Using PBE+D3(BJ) in VASP 6.6.1, I searched for the biaxial strain in the (010) plane at which WMo3S8 (Pmm2) has a volume per atom of 17.57 Å³, within 0.05 Å³. The available runs are at -1.6, -0.8, 0, +0.8 and +1.6 %, and computing at any other setting was not possible.

First try: 0 %, which gives 17.31 Å³. So far the result is too low, and stretching a crystal usually gives it more volume. That points to +1.6 %, and running it gave 17.77 Å³. Based on a straight line through the previous two runs, about +0.90 % should do it. Running at +0.8 %, the nearest option, gives 17.54 Å³. That is within tolerance of the target, so the search stops here.